This section describes how I searched 12 crystals that contain gallium for a formation energy of −2.1207 eV/atom (within 0.0800 eV/atom), computing the formation energy for each candidate in turn with PBE in CP2K. For all candidates, the mean atomic mass is known beforehand. The values are listed below.

| candidate | structure | mean atomic mass (u) |
|---|---|---|
| AlGa4InP6 | P3m1 | 50.5 |
| GaIn3O6 | R32 | 51.0 |
| Ga2B2AsN3 | Pmm2 | 34.8 |
| AlGa2As2N | Imm2 | 55.0 |
| LaYGa2O6 | R32 | 46.3 |
| Sr2CaGa3Si3H3 | R3 | 42.6 |
| Ga2SiO5 | Pnnm | 30.9 |
| Ga4C | R-3m | 58.2 |
| Ga3In3AsP5 | Cm | 65.3 |
| AlGaInP3 | P3m1 | 50.7 |
| Ga5Co2Ru3 | R-3m | 77.0 |
| GaAuSeS | R3m | 94.4 |

To choose among the candidates, I relied on earlier results for crystals that contain gallium: in these, the formation energy is mostly higher where the mean atomic mass is higher.

For the first candidate, Ga4C, the calculation gives 0.4178 eV/atom. Because this is too high, I picked Ga2SiO5 next, with a lower mean atomic mass (30.9 u). The calculation yields −2.1302 eV/atom. The search therefore ends here, with this crystal as the one sought.